## Cr3Si (Pm-3n): density of states near the Fermi level against share of Cr replaced by Mo

At which share of Cr replaced by Mo does the density of states near the Fermi level of Cr3Si (Pm-3n) come to 0.554 states/eV per atom? The answer is found by calculations with PBE in VASP. A deviation of up to 0.010 states/eV per atom is accepted. Runs are possible only at the following settings: 0, 33.3, 50, 83.3 and 100 %.

Run one uses 50 %. It yields 0.657 states/eV per atom. The value is too high. One run is not enough to know which way to go. A second run at 33.3 % provides this. It gives 0.688 states/eV per atom. The direction was wrong. A run at 83.3 %, on the opposite side, follows. The result is 0.559 states/eV per atom. This value lies within the tolerance. The search is complete after three runs.